This section looks for a density of 3.93 g/cm³, within 0.08 g/cm³, among 9 crystals that contain sulfur. We compute the density of each candidate separately, with rev-vdW-DF2 in VASP 6.6.1.

Each candidate is listed below with its known mean atomic mass.

```
candidate          mean atomic mass (u)
ZrHfTeSeS2 (Cm)                      90
GeSnSeS (Pc)                         76
Ga2SeS2 (P-3m1)                      57
GeAs2Te2S2 (R-3m)                    77
Ni2SCl2O (Pmm2)                      39
PdPtSe2S2 (P2_1)                     87
TaWMo2S8 (P3m1)                      68
Zr2Sn2Se7S (P3m1)                    84
Nb2PdSe3S3 (Cm)                      69
```

Earlier work on crystals that contain sulfur shows a trend. A higher mean atomic mass mostly comes with a higher density. The next candidate is chosen with this in mind. GeAs2Te2S2 is calculated first. It gives 5.57 g/cm³. The result is too high. We turn to a lower mean atomic mass and choose Ga2SeS2 (57 u). It yields 4.11 g/cm³. Too high. The next candidate should have a lower mean atomic mass. Ni2SCl2O, at 39 u, gives 3.90 g/cm³. This is the crystal that was looked for. The search took three runs.